# Finding the pressure that gives HfN (rock salt) a target mean nearest-neighbour distance

The aim is to find the pressure at which HfN (rock salt) has a mean nearest-neighbour distance of 2.247 Å (tolerance 0.001 Å). Calculations were run with PBEsol in SIESTA. The available settings are limited to 0, 1.5, 3 and 6 GPa.

At 0 GPa, the starting point, the result is 2.250 Å. It is known that pressure usually brings the atoms closer together. As the value at this point was too high, 1.5 GPa was chosen next and returned 2.246 Å. The result falls within the tolerance, which completes the search. By interpolation, the value of exactly 2.247 Å corresponds to roughly 1.13 GPa.